Which of the 12 crystals of space group Cm has a minimum direct gap of 1.159 eV, within 0.100 eV? To answer this, candidates were calculated one after another with LDA in VASP. The structures were not relaxed in this step but had already been optimised with PBE.

The mean atomic mass of every candidate is known in advance and is given in the following table.

| candidate | mean atomic mass (u) |
|---|---|
| HfSiN2O | 50.1 |
| GeSnS2 | 63.9 |
| NbVO5 | 32.0 |
| ZrSiN2O | 32.7 |
| Al2Ga2InAs5 | 68.3 |
| TiSiN2O | 24.0 |
| Ga6AsP5 | 54.0 |
| MgZn5O6 | 37.3 |
| Zn3CdSeS3 | 60.5 |
| Cd4SeS3 | 78.1 |
| Al2SiGeO7 | 24.2 |
| Al3BiO6 | 38.6 |

For crystals of space group Cm, previous calculations indicate that those with a higher mean atomic mass mostly have a smaller minimum direct gap, and the next candidate was chosen on this basis.

The first candidate, Cd4SeS3, gave a minimum direct gap of 0.636 eV. The result lies below the target. The next candidate, GeSnS2, has a lower mean atomic mass (63.9 u) and gave 0.270 eV. GeSnS2 did not follow the expected trend and moved the result away from the target. Since the mean atomic mass evidently does not account for everything, further candidates were calculated. Since the value was too low, HfSiN2O was calculated next, its mean atomic mass of 50.1 u being lower. The result was 2.921 eV. Joining the last two results by a straight line gives a mean atomic mass of approximately 59.3 u for the target. The candidate nearest to this, Zn3CdSeS3 (60.5 u), returned 1.213 eV. This crystal thus satisfies the target of 1.159 eV and concludes the search.